## Search for the share of In replaced by Pd that yields a target maximum atomic spin moment in InCoCuAg (P3m1)

This search addresses the share of In replaced by Pd at which InCoCuAg (P3m1) attains a maximum atomic spin moment of 1.892 μB (tolerance 0.009 μB), using VASP at the MS2 level. The geometries used here were obtained from an earlier relaxation with PBEsol. Only the settings 0, 33.3, 66.7 and 100 % were accessible to the calculations.

The search is started at 0 %, where 1.804 μB is obtained. The value from the first run at an extreme setting was found to be too low, which left settings on one side only. 33.3 % was taken next and gave 1.844 μB.

A linear estimate from the last two runs places the target near 73 %, so the closest available setting, 66.7 %, is used next and yields 1.893 μB. With this value, the target of 1.892 μB is reached within the tolerance after three runs, and the search was stopped.